**Strain along [0001] under uniaxial stress that gives ZnS (wurtzite) the wanted band gap**

The goal is a band gap of 3.18 eV for ZnS (wurtzite), within 0.01 eV. The setting varied is the strain along [0001] under uniaxial stress. Calculations use HSE06@PBE in GPAW 26.7.0. The structures used here come from a prior relaxation with PBE. Calculations are restricted to the settings -0.5, 0, +0.5 and +1 %.

At 0 %, the first run gives 3.21 eV. The result lies above the target. The direction of change is not yet known. The next run, at +0.5 %, gives 3.18 eV. The result is close enough to the target. The search finishes after two runs.